Goal: the biaxial strain in the (100) plane at which the band gap of WMoSe2S2 (Cm) reaches 1.925 eV, within 0.004 eV. Calculations use PBE0@PBE in GPAW. The input structures had been relaxed with PBE+D3(BJ) first. The available settings are -1, -0.5, 0, +0.5 and +1 %. No others can be run.

The search starts at 0 %, which gives 1.902 eV. Below target. With one point the trend is unknown, so -0.5 % is tried next. Result: 1.917 eV. Drawing a straight line through the two latest runs points to about -0.77 %. So the next run is at -1 %, which gives 1.926 eV. The value is within the tolerance. The target was 1.925 eV. Runs made: three runs.